For Be2GeSnAs4 (I-4), we search for the biaxial strain in the (001) plane that gives a density of 5.02 g/cm³ within 0.01 g/cm³. The calculations use PBEsol in VASP 6.6.1. Calculations are possible at -1, 0, +1 and +2 % and at no intermediate or further settings.

We start at +2 % and obtain 4.96 g/cm³. The value so far is too low. Since stretching a crystal usually lowers its density, the next run moves to 0 %, which gives 5.08 g/cm³. From a linear estimate through the last two runs, the target lies at about +1.0 %. The closest setting we can use is +1 %, which gives 5.02 g/cm³. With this value inside the tolerance, no further run is needed.